# Volume per atom of Ni2PtRuGe4 (Pm) as a function of biaxial strain in the (010) plane

Target: a volume per atom of 13.891 Å³ ± 0.007 Å³ for Ni2PtRuGe4 (Pm). Parameter varied: biaxial strain in the (010) plane. Method: LDA, VASP. No setting other than -0.75, 0, +0.75 and +1.5 % can be used in the runs.

An initial run at +1.5 % returns 14.024 Å³. The current result is too high. It is known that stretching a crystal usually gives it more volume, so the search moves to 0 %, where the value is 13.911 Å³. Right direction, insufficient step. Next run at -0.75 %: 13.887 Å³. With 13.887 Å³, the run at -0.75 % satisfies the target, so the search stops here after three runs. An interpolation between runs places the exact value of 13.891 Å³ at about -0.625 %.